Adjustment of share of Cd replaced by Hg to set the mean nearest-neighbour distance of Cd8Te6SeS (Pmm2)

Target: a mean nearest-neighbour distance of 2.7254 Å for Cd8Te6SeS (Pmm2), to within 0.0008 Å. Variable: share of Cd replaced by Hg. Calculations: r2SCAN, VASP. Calculations are available only at 0, 37.5, 50, 75 and 100 %.

At 37.5 %, the calculation yields 2.7230 Å. This is too low. The direction of the dependence is not yet known, so a second run is made at 0 %. It gives 2.7196 Å. By a linear estimate from the two latest runs, the target lies at about 64 %. The run is made at 75 %, the nearest possible setting, and gives 2.7273 Å. A straight line through the last two runs reaches the target at about 56 %. The nearest available setting is 50 %, which gives 2.7250 Å. This satisfies the tolerance for the target value 2.7254 Å, and the search ends after four runs.